Among 13 crystals that contain copper, one with a volume per atom of 11.2 Å³, within 0.6 Å³, is sought. Candidates are calculated one at a time with PBE+U in VASP.

Each candidate's mean atomic mass, known beforehand, is given below.

```
candidate,mean atomic mass (u)
CdCoCuF6 (P-31c),38.8
Mn2NiCu3O6 (C2/m),37.9
Mn2ZnCu3F12 (Cmmm),33.0
Cu2O (Pn-3m),47.7
V3CrCuO10 (C2/m),28.6
BaGdCuSe3 (Cmcm),99.2
EuCu9Sn4 (I4/mcm),85.6
Gd2NiCu4B4 (C2/m),61.0
GdAl2Cu (R-3m),68.7
Li2FeCuO3 (P4_2/mnm),25.9
BaGdCuTe3 (Cmcm),123.5
Mn5CuF12 (Cmmm),31.5
Gd3Mg8Zn6Cu (P-62m),62.3
```

In crystals that contain copper, as earlier results show, the volume per atom mostly rises with the mean atomic mass, being larger where the mean atomic mass is higher, and the choice follows this. The search starts with BaGdCuSe3, which gives 26.7 Å³. Too high. Moving to a lower mean atomic mass, the next candidate is Li2FeCuO3 (25.9 u), which gives 10.7 Å³. This is the crystal in question, and no further candidates need be examined.